Screening crystals of space group C2/m that contain boron by lattice parameter c

Among 9 crystals of space group C2/m that contain boron, we look for one whose lattice parameter c is 8.9119 Å, to within 0.1000 Å. Each candidate is calculated in turn with SevenNet-l3i5, using SevenNet 0.13.0.

For every candidate the mean atomic mass is already known, and the table below lists it.

| candidate | mean atomic mass (u) |
|---|---|
| La4B2O5 | 60 |
| FeNiW4B4 | 89 |
| FeNiMo4B4 | 54 |
| Fe2WB3 | 55 |
| Sr2MgB2O6 | 29 |
| La4B2N5 | 59 |
| Mn4FeNiB4 | 38 |
| Ba2CaB2O6 | 39 |
| Zr6B5C | 51 |

For crystals of space group C2/m that contain boron, previous results indicate that the mean atomic mass and the lattice parameter c tend to rise together, those with a higher mean atomic mass mostly having a larger lattice parameter c. We use this to pick candidates. Starting with FeNiMo4B4, we find a lattice parameter c of 8.5017 Å. This is too low, so the next candidate should have a higher mean atomic mass: La4B2O5, with a mean atomic mass of 60 u. It gives 8.9328 Å. Its result lies within the tolerance of the target, so this is the crystal sought, found after two runs.